We want the pressure at which Zr2HfTiO8 (P-4m2) has a lattice parameter c of 10.147 Å, give or take 0.020 Å. The runs below use MACE-MPA-0 in MACE. For this one, runs can be done at 0, 4, 8 and 16 GPa and nowhere in between.

The run at 0 GPa is the starting point, and it yields 10.593 Å. The value so far is too high. Since pressure usually shortens the lattice parameters, the next setting to try is 8 GPa, and that gives 10.340 Å.

Fitting a straight line to the last two runs suggests 14.1 GPa. The closest setting on offer is 16 GPa, and the result is 10.153 Å. The result is within the tolerance around the target, which ends the search after three runs.